# The lattice parameter a of HfSiS (P4/nmm) as a function of share of Si replaced by Ge

Using PET-OMAD-S in UPET 0.3.1, we look for the share of Si replaced by Ge at which HfSiS (P4/nmm) reaches a lattice parameter a of 3.565 Å, allowing a deviation of 0.004 Å. Runs exist for 0, 25, 50, 75 and 100 % and for no other settings, so the question has to be answered on this grid.

At 50 %, the starting point, the result is 3.541 Å. That is too low, and a single run does not show which way to move, so a second run follows at 75 %. It gives 3.564 Å. With this value inside the tolerance, the search is complete after two runs.